### InFe2Rh3 (P-3m1): finding the biaxial strain in the (11-20) plane that gives a chosen density

For InFe2Rh3 (P-3m1), the density depends on the biaxial strain in the (11-20) plane. Runs with PBEsol in VASP are used to find where it equals 10.432 g/cm³, within 0.010 g/cm³. Only the settings -1, -0.5, 0, +0.5 and +1 % can be computed.

A first calculation at 0 % gives 10.492 g/cm³. The value so far is too high. It is known that stretching a crystal usually lowers its density. The next setting is therefore +1 %, on the side this points to. It gives 10.384 g/cm³. A straight line through the last two runs reaches the target at about +0.56 %. The nearest available setting is +0.5 %, and it gives 10.437 g/cm³. This meets the target of 10.432 g/cm³ within the tolerance. The search stops after three runs.